## Which of the crystals that contain tellurium has the minimum direct gap we are after

Which of the 9 crystals that contain tellurium has a minimum direct gap of 0.668 eV, give or take 0.030 eV? I checked one candidate at a time with PBEsol calculations in FLEUR MaX-R8.1. All structures had been relaxed beforehand with r2SCAN.

Here are the known values of the mean atomic mass for all the candidates.

```
candidate            mean atomic mass (u)
In2TeS (Pmn2_1)                      97.3
Al3CuAs2Te2 (P-4m2)                  68.7
Zn2AlAuTe4 (I-42m)                  108.1
MgHgTe2 (P3m1)                      120.0
Rb2TeBr6 (Fm-3m)                     86.4
Ge2PbTe3 (Immm)                     122.5
Pb5Te2Se3 (R-3m)                    152.8
CsPt2Te3 (R-3m)                     151.0
Pb3TeSe2 (P-3m1)                    151.2
```

Earlier results for crystals that contain tellurium show that those with a higher mean atomic mass mostly have a smaller minimum direct gap, so I used that to guide the choice.

I started with Ge2PbTe3, which gave 0.471 eV. That is too low, so the next candidate needed a lower mean atomic mass: Zn2AlAuTe4, with 108.1 u. It gave 0.658 eV. This one fits, and the search ended after two runs.